**MgAg (CsCl type): the biaxial strain in the (001) plane that gives a wanted maximum zone-centre phonon frequency without LO shift**

Question: which biaxial strain in the (001) plane gives MgAg (CsCl type) a maximum zone-centre phonon frequency without LO shift of 203.2 cm⁻¹, to within 0.7 cm⁻¹? Runs with UPET 0.3.1 at the PET-MAD-S 1.6 level settle it. The calculations are limited to 0, +1.5, +3 and +4.5 %.

A first calculation at +4.5 % yields 191.7 cm⁻¹.

With the first run at an extreme setting and its value too low, the search can only continue to one side. +3 % gives 198.1 cm⁻¹.

From a straight line through the last two runs, the estimate is +1.8 %. The run at +1.5 %, nearest to it, gives 203.1 cm⁻¹.

The target, 203.2 cm⁻¹, is met within tolerance, and the search ends.